A series of PET-MAD-S 1.6 calculations in UPET was undertaken to establish the pressure at which the lattice parameter c of TiSi2C3 (P3m1) lies within 0.010 Å of 9.223 Å. The available settings are limited to 0, 5, 10, 15 and 20 GPa, and calculations at intermediate values are not possible.

The initial run was made at 20 GPa and produced 9.062 Å. It is established that pressure usually shortens the lattice parameters. Given that the value so far is too low, the next setting to examine is 15 GPa, and its result is 9.114 Å. On a straight-line estimate through the last two results, the target lies at about 4.5 GPa. The next run was therefore made at 5 GPa, the nearest possible setting, and gave 9.229 Å. This lies within the tolerance of the target, and the search is concluded after three runs.